Searching crystals of space group P-6m2 for a chosen density

Using TPSS in VASP, we will calculate the density of 10 crystals of space group P-6m2 one by one until we find one at 8.69 g/cm³, allowing a deviation of 0.30 g/cm³. Before starting, here is the mean atomic mass of each candidate, which is already known.

```
candidate   mean atomic mass (u)
ZrHfN2                        74
AlGaIn2Se6                    80
In7Sb                        116
NiRh5                         96
NiIr5                        170
TiNbAlC                       45
ZrTiN2                        42
BaPtSb                       151
BaCdPt                       148
SiSn                          73
```

What do earlier results for crystals of space group P-6m2 tell us? Mostly, a higher mean atomic mass goes together with a higher density, and we will let this guide the choice.

First on the list is SiSn, which gives a density of 4.41 g/cm³. Because the result is too low, we choose In7Sb, whose mean atomic mass of 116 u is higher. Its result is 7.21 g/cm³. Using a straight line through the two latest results, the estimate is a mean atomic mass of about 139 u. Of the candidates left, BaCdPt (148 u) is closest, and its result is 8.56 g/cm³. This is the crystal we were looking for, so the search is finished.